Setting the biaxial strain in the (001) plane to obtain a target density for GaBP2 (P-4m2)

We want to know the biaxial strain in the (001) plane for which the density of GaBP2 (P-4m2) comes to 3.876 g/cm³ within 0.004 g/cm³. Calculations with PET-MAD-S 1.6, carried out in UPET 0.3.1, will tell us. The calculations in this exercise can only be run at the following settings: -1.5, -1, -0.5 and 0 %.

We begin with a run at 0 %, which gives 3.795 g/cm³. Since the value is too low and stretching a crystal usually lowers its density, there is no need to test settings on the other side. The next run, at −0.5 %, produces 3.821 g/cm³.

If we draw a straight line through the two most recent results, it meets the target near −1.56 %. We therefore run at −1.5 %, the closest setting we can use, and get 3.875 g/cm³. This meets the target of 3.876 g/cm³ within the tolerance, and the search is complete.